### Tuning the density of states near the Fermi level of WMoSi4 (C2/m) by thickness of a film with (100) faces

Runs with PBE in CP2K 2026.2 search for the thickness of a film with (100) faces that brings the density of states near the Fermi level of WMoSi4 (C2/m) to 0.411 states/eV per atom, within 0.040 states/eV per atom. Geometries were taken from PBEsol relaxations done before these calculations. Runs are possible only at 3.9, 7.8, 11.7 and 15.6 Å.

Starting at 3.9 Å yields 1.133 states/eV per atom.

Already at an end of the range, the first run gave a value that is too high. That leaves settings on one side only. Next is 7.8 Å, which gives 0.541 states/eV per atom.

The last step went the right way but not far enough. Next comes 11.7 Å, further on. It gives 0.389 states/eV per atom.

This lies within the tolerance. Done in three runs.